Aim: among 10 elemental crystals, find one with a maximum zone-centre phonon frequency without LO shift of 152 cm⁻¹ (tolerance 10 cm⁻¹). Each candidate is calculated in turn with SevenNet-0, using SevenNet 0.13.0. Table of mean nearest-neighbour distances for the candidates, taken from earlier calculations:

```
candidate  structure  mean nearest-neighbour distance (Å)
Rh               hcp                                2.720
Ru               hcp                                2.666
Si          P6_3/mmc                                2.367
Ta               hcp                                2.952
Al               hcp                                2.846
Cu               hcp                                2.554
C            diamond                                1.546
Ir               hcp                                2.735
Sn          P6_3/mmc                                2.876
Ge          P6_3/mmc                                2.490
```

For elemental crystals, a larger mean nearest-neighbour distance has mostly gone with a lower maximum zone-centre phonon frequency without LO shift in earlier results. This guides the choice here.

Started with Ir. Its maximum zone-centre phonon frequency without LO shift comes out at 103 cm⁻¹. Too low, so next a crystal with a smaller mean nearest-neighbour distance: Ru (mean nearest-neighbour distance 2.666 Å), which gives 161 cm⁻¹. Match found: this is the crystal that was looked for. Search closed.